# Matching a desired linear thermal expansion coefficient at 300 K across crystals of three elements

Calculations with UPET at the PET-OMAD-S level were carried out candidate by candidate to find which of 15 crystals of three elements has a linear thermal expansion coefficient at 300 K of 41.17 ×10⁻⁶/K within 0.80 ×10⁻⁶/K.

The bulk modulus of each candidate is known from earlier calculations and is listed in the following table.

| candidate | bulk modulus (GPa) |
|---|---|
| CdCN2 (R-3m) | 92.5 |
| Cd2HgS3 (Imm2) | 59.6 |
| Ti2CuRu (P4/mmm) | 160.5 |
| RbScSe2 (R-3m) | 42.1 |
| KLiTe (P6_3/mmc) | 16.7 |
| Hf2TiC3 (P-3m1) | 229.6 |
| Hf3NbC4 (Pm-3m) | 247.9 |
| Sc3InO (Pm-3m) | 100.4 |
| NaInSi (P4/nmm) | 32.3 |
| TiVC2 (P4/mmm) | 253.5 |
| Al2BP3 (Imm2) | 100.1 |
| NaCaP (P-62m) | 43.0 |
| Hf3TiN4 (P4/mmm) | 248.0 |
| Sr2CuO3 (Immm) | 103.3 |
| Ta2VN3 (P-6m2) | 315.0 |

In earlier results for crystals of three elements, crystals with a higher bulk modulus mostly had a smaller linear thermal expansion coefficient at 300 K, which guides the selection here. The first candidate is Cd2HgS3, with a calculated linear thermal expansion coefficient at 300 K of 3.83 ×10⁻⁶/K. Being too low, this led us to a candidate with a lower bulk modulus, namely NaInSi (32.3 GPa), for which the calculation gives 24.45 ×10⁻⁶/K. With the result below the target, we turned to KLiTe, whose bulk modulus of 16.7 GPa is lower, and found 40.64 ×10⁻⁶/K. Since this lies within the tolerance, this crystal is the one that was looked for, and three runs were needed in all.